This section determines which biaxial strain in the (10-10) plane brings the mean nearest-neighbour distance of Hf3TiAl2C2 (P3m1) to 2.395 Å within 0.001 Å, using PET-MAD-S 1.6 in UPET. Calculations are available only at -1.5, -0.75, 0, +0.75 and +1.5 %.

Beginning at +0.75 %, the calculation returns 2.397 Å. So far the value is too high. It is known that stretching a crystal usually moves its atoms apart. The next run accordingly used -0.75 % and obtained 2.382 Å.

Because the target lies between the values at -0.75 % and +0.75 %, the search continues at 0 %, where the result is 2.394 Å. The result is close enough to 2.395 Å to lie within the tolerance, so the search stops here. An interpolation between the calculated points puts exactly 2.395 Å at about +0.250 %.